The aim is to find the biaxial strain in the (001) plane at which the volume per atom of TiSi (Pnma) reaches 15.135 Å³, to within 0.020 Å³. This is determined from calculations with SevenNet-l3i5 in SevenNet 0.13.0. Runs can be carried out at -0.5, 0, +0.5 and +1 %, and nowhere in between.

At -0.5 %, the first calculation gives 14.818 Å³. At this stage the result is too low. It is known that stretching a crystal usually gives it more volume, so the search moved to +0.5 %, which gave 15.022 Å³. The last two runs, joined by a straight line, reach the target at approximately +1.05 %. The next run is therefore at +1 %, which gives 15.126 Å³. The result is within the tolerance, and no further runs are needed.